### Finding the thickness of a film with (11-20) faces at which ZnCdSe2 (P3m1) reaches a target band gap

For ZnCdSe2 (P3m1), which thickness of a film with (11-20) faces brings the band gap to 1.37 eV, within 0.03 eV? We calculate it with PBEsol+D3(BJ), using GPAW. The crystal structures were relaxed beforehand with r2SCAN, a different method from the one used here. Any run has to use one of 6.2, 8.2, 10.3 and 12.4 Å. Settings in between are not available.

The first calculation is at 10.3 Å, and it gives 1.50 eV. Too high, and with a single point the direction is unclear. A second run at 6.2 Å gives 1.89 eV.

We stepped the wrong way, so we turn around to 12.4 Å. The result is 1.38 eV. That is within the tolerance, so the search stops here.